# The biaxial strain in the (0001) plane at which Al3In2As5 (R3m) reaches a target minimum direct gap

At which biaxial strain in the (0001) plane does Al3In2As5 (R3m) have a minimum direct gap of 0.64 eV, within 0.01 eV? We answer this question with PBE calculations in PySCF 2.15.1. Before these calculations, we relax the crystal structures with LDA. We can only run the calculations at 0, +1, +2 and +3 %.

We start at 0 % and obtain 0.76 eV. I start at one end of the range, and the result is too high. This leaves settings on one side only. With +2 %, the value becomes 0.70 eV. We keep the direction of the last step and go further, to +3 %, where we get 0.65 eV. Since the value is within the tolerance, the search ends.